A search over pressure for a chosen mean nearest-neighbour distance of Co4Si3Ge (R3)

To find the pressure at which Co4Si3Ge (R3) had a mean nearest-neighbour distance of 2.3248 Å, within 0.0010 Å, a series of PBE calculations was run in CP2K. Only the settings 0, 3, 6 and 12 GPa were available for the runs.

The first run, at 0 GPa, gave 2.3317 Å. The value so far was too high. Since pressure usually brings the atoms closer together, the next run used 3 GPa, which gave 2.3243 Å. This was within the tolerance, and the search ended there. By interpolation between the runs, the value of exactly 2.3248 Å would have been obtained at about 2.80 GPa.